We determine the pressure for which the shear modulus of AlNi (CsCl type) equals 88.73 GPa within 0.50 GPa, and we do so by running PBEsol calculations in Quantum ESPRESSO. The calculations are possible at 0, 2.5, 5 and 7.5 GPa and at no other setting.

At 0 GPa, our first run yields 77.81 GPa. I start at one end of the range, and the result falls short. This leaves settings on one side only. With 2.5 GPa, the value becomes 81.53 GPa.

The last two runs suggest, by a straight line, that the target lies at about 7.3 GPa. We therefore run at 7.5 GPa, the closest available choice, and get 88.63 GPa. Since the value is within the tolerance, the search ends.